# Selecting a crystal from crystals of three elements by its reflectance at 589 nm

The aim of this numerical experiment is to find, among 16 crystals of three elements, one whose reflectance at 589 nm is 27 % within 2 %. The reflectance at 589 nm is calculated with r2SCAN in VASP, one candidate at a time. Earlier calculations provide the band gap for every candidate, and these values are collected in the table below.

```
candidate         structure  band gap (eV)
TiPbS3     cubic perovskite            0.0
Y3AlN                 Pm-3m            0.0
Be4SO3                 Imma            4.8
Ca3SnO                Pm-3m            0.2
CuBS2                 I-42d            2.0
Ga3InS6                  P1            2.3
Si3Sn3P8                 Pm            0.0
SiSnAs2               I-42d            0.0
AgNbO3                 P4mm            1.8
Zn3PbSe4              Pm-3m            0.0
MgSiO3                  R-3            7.1
Mg2PN3               Cmc2_1            4.4
Nb2Ni5Pd5              Pmmm            0.0
Ba2SnO4              I4/mmm            3.4
PrGaO3     cubic perovskite            0.0
Mn4Al5Ni             P4/mmm            0.0
```

Earlier results for crystals of three elements show that those with a larger band gap mostly have a lower reflectance at 589 nm, and this guides the choice of the next candidate.

1. As the first candidate we take SiSnAs2. Its reflectance at 589 nm comes out at 54 %.
2. This is too high, so the next candidate should have a larger band gap. We choose Ba2SnO4, whose band gap is 3.4 eV, and obtain 12 %.
3. The straight line through the last two results hits the target near 2.2 eV in band gap. Of the crystals left, Ga3InS6 is nearest, with 2.3 eV. It comes out at 20 %.
4. By a straight line through the last two results, the target lies near a band gap of 1.3 eV. AgNbO3 comes closest among the rest (1.8 eV) and gives 22 %.
5. From the last two results on a straight line, the target lies at about 0.6 eV in band gap. The run on Ca3SnO (0.2 eV) gives 28 %.

That agrees with the target of 27 % closely enough, so this is the crystal in question, and the search stops.